## Screening crystals of four elements by formation energy

The aim is to find, among 10 crystals of four elements, a crystal whose formation energy is −0.863 eV/atom within 0.100 eV/atom. We calculate one candidate after another, using r2SCAN in the unnamed code.

From earlier calculations, the mean nearest-neighbour distance of each candidate is already known, and the table below lists these values.

```
candidate    structure  mean nearest-neighbour distance (Å)
MgInPO5         P2_1/c                               1.6986
TaNb5Co4Cu2     I4/mmm                               2.6629
LaYTa2O8            C2                               1.9719
Zr2TaMoSi4        Pmm2                               2.5895
Hf3Si4GeO16         P1                               1.6921
LuYTi2O6        P4/mmm                               2.0787
Cd3HgTe3S          R3m                               2.6724
Sc2CuAgS4        I-42m                               2.3777
ZrPtRuSi2        I-4m2                               2.4818
TaNb2WO8           P-1                               1.9945
```

For crystals of four elements, earlier results suggest that the formation energy is mostly higher where the mean nearest-neighbour distance is larger. We let this guide the search.

Starting with LuYTi2O6, we get −3.168 eV/atom. That is too low, so next comes a crystal with a larger mean nearest-neighbour distance: Cd3HgTe3S, whose mean nearest-neighbour distance is 2.6724 Å. It gives −0.498 eV/atom. The straight line through the last two results meets the target at a mean nearest-neighbour distance of about 2.5912 Å, so Zr2TaMoSi4, with 2.5895 Å, comes next. It gives −0.397 eV/atom. The result for Zr2TaMoSi4 moved away from the target, against the rule of thumb, so the mean nearest-neighbour distance is not all that counts. We carry on with the search. To bring the result down, we choose ZrPtRuSi2, whose mean nearest-neighbour distance is smaller at 2.4818 Å. The calculation gives −0.927 eV/atom. So this is the crystal in question, and no further candidates need to be checked.